## Selecting one of the crystals that contain manganese by its Fermi velocity

The problem is to find which of 12 crystals that contain manganese has a Fermi velocity of 3.33 ×10⁵ m/s, within 0.20 ×10⁵ m/s. The Fermi velocity is calculated with PBEsol in FLEUR, for one candidate at a time. All structures entered the calculations in the form obtained from an earlier relaxation with r2SCAN. For all candidates, the mean atomic mass is known in advance. The values are as follows.

```
candidate           mean atomic mass (u)
MnGaPd2 (Heusler)                  84.38
MnGaPt2 (Heusler)                 128.71
Mn3Pb (Cu3Au type)                 93.00
MnAlFe2 (Heusler)                  48.40
Mn3Si (Cu3Au type)                 48.22
MnPt (P4/mmm)                     125.01
Mn3Sn (Cu3Au type)                 70.88
MnFe (CsCl type)                   55.39
MnAlRu2 (Heusler)                  71.02
MnCo (WC type)                     56.94
MnAl (CsCl type)                   40.96
MnAg2Sn (Heusler)                  97.35
```

Since earlier results for crystals that contain manganese show that a higher mean atomic mass mostly accompanies a higher Fermi velocity, we let the mean atomic mass guide the choice. For MnAl, the first candidate, the Fermi velocity is found to be 2.38 ×10⁵ m/s. The value lies below the target, which points to a crystal with a higher mean atomic mass. For MnFe, with 55.39 u, the result is 2.67 ×10⁵ m/s. Assuming a straight-line relation between the last two results, we arrive at a mean atomic mass of about 88.23 u. Taking MnGaPd2, at 84.38 u the nearest remaining, we find 6.37 ×10⁵ m/s. A straight line through the last two results puts the target at a mean atomic mass of about 60.56 u. Of the remaining candidates, MnCo comes nearest (56.94 u), and it gives 3.19 ×10⁵ m/s. This meets the requirement, and the search is complete after four runs.